The question here is at which biaxial strain in its plane the mean nearest-neighbour distance of NbS2 (single layer) reaches 2.4710 Å, within 0.0020 Å. We'll answer it with PBEsol calculations in VASP. Keep in mind that the choices are -3, -1.5, 0, +1.5 and +3 %. We can't do a run at any other setting.

Starting at 0 %, we get 2.4609 Å.

We know that stretching a crystal usually moves its atoms apart. With the current value too low, the sensible next step is +1.5 %, and that gives 2.4699 Å.

That lands inside the tolerance around the target of 2.4710 Å, so we stop.